Calculations with PBEsol in GPAW 26.7.0 are used to find at which thickness of a film with (11-20) faces the electron affinity of GeSe (R3m) comes to 4.262 eV, within 0.005 eV. Only the settings 3.9, 7.8, 11.7 and 15.7 Å can be used.

We start at 11.7 Å. The result is 4.251 eV.

The value is too low, and the direction is not yet known. A run at 15.7 Å gives 4.263 eV.

This value is within the tolerance of the target. The search took two runs in total.